## Setting pressure for a target lattice parameter a in GaCu3N (Pm-3m)

This entry seeks the pressure at which GaCu3N (Pm-3m) has a lattice parameter a of 3.8302 Å. A deviation of 0.0040 Å is accepted. The runs use PET-OMAD-S in UPET 0.3.1. Only the settings 0, 2.5, 5, 7.5 and 10 GPa are available for runs.

At 0 GPa the result is 3.9178 Å. The value so far is too high. It is known that pressure usually shortens the lattice parameters. The next setting is chosen on the side this points to. That setting is 2.5 GPa. It gives 3.8935 Å.

A straight line through the last two runs reaches the target at about 9.0 GPa. The nearest available setting is 10 GPa. It gives 3.8325 Å. This lies within the tolerance, and the search ends.

The runs are summarized below. The rows follow the sequence of calculations.

| pressure (GPa) | a (Å) |
|---|---|
| 0 | 3.9178 |
| 2.5 | 3.8935 |
| 10 | 3.8325 |